Calculations with MACE-MPA-0 in MACE 0.3.16 search 11 crystals of four elements for a formation energy of -3.11 eV/atom, within 0.06 eV/atom, one candidate at a time. Earlier calculations give the mean nearest-neighbour distance of each candidate, as the table below lists.

```
candidate,mean nearest-neighbour distance (Å)
AlRuBi2O6 (R3),2.0445
LuSc2Al3O9 (Cmmm),1.9222
Ta3Ni3SiGe2 (P-6),2.4394
AlGaIn4As6 (P3m1),2.5888
SrLiIn3P4 (P-43m),2.5861
GaIn3Cu4O8 (P-3m1),1.9357
GaInAg2Te4 (Ama2),2.7305
CsLi2CuO2 (I4/mmm),2.1366
Mg2Zn3CdO6 (Cm),2.0064
FeNi9PdPt (P4mm),2.5266
ZrTiSiGe (Pm),2.5790
```

The search draws on a trend among crystals of four elements: in earlier results, those with a larger mean nearest-neighbour distance mostly show a higher formation energy.

1. We begin with GaIn3Cu4O8 and obtain -1.29 eV/atom.
2. Since the value is too high, the search moves to LuSc2Al3O9, whose mean nearest-neighbour distance is smaller at 1.9222 Å. Its result is -3.11 eV/atom.

The search therefore ends with this crystal, after two runs.